### Search for the share of K replaced by Na that gives KInTe2 (I4/mcm) a target mean nearest-neighbour distance

At which share of K replaced by Na does KInTe2 (I4/mcm) have a mean nearest-neighbour distance of 2.994 Å? A deviation of up to 0.002 Å is accepted. The search uses PBEsol calculations run in VASP. Calculations can be performed at 0, 25, 50, 75 and 100 % and at no other setting.

At 0 %, the first run gives 3.028 Å.

Step one took the extreme setting. The value came out too high. This leaves settings on a single side. 50 % is chosen next. The result is 3.008 Å.

The last two results define a straight line. It meets the target near 85 %. The next run is at 75 %, the nearest available setting, and gives 2.993 Å.

The condition is fulfilled. No further runs are needed.

The table below lists all runs described above, in the order in which they were made.

| share replaced (%) | mean nearest-neighbour distance (Å) |
|---|---|
| 0 | 3.028 |
| 50 | 3.008 |
| 75 | 2.993 |